Locating a target film height for CuF2 (single layer) by scanning the biaxial strain in its plane

Using UPET at the PET-OMat-S level, we search for the biaxial strain in its plane that brings the film height of CuF2 (single layer) to 1.848 Å within 0.005 Å. Runs are available at 0, +1, +2 and +4 % and at no intermediate values.

A first calculation at +2 % returns 1.821 Å. Below target after one run, the search continues at +1 %, with a result of 1.847 Å. This lies within the tolerance of the target, so the search ends after two runs.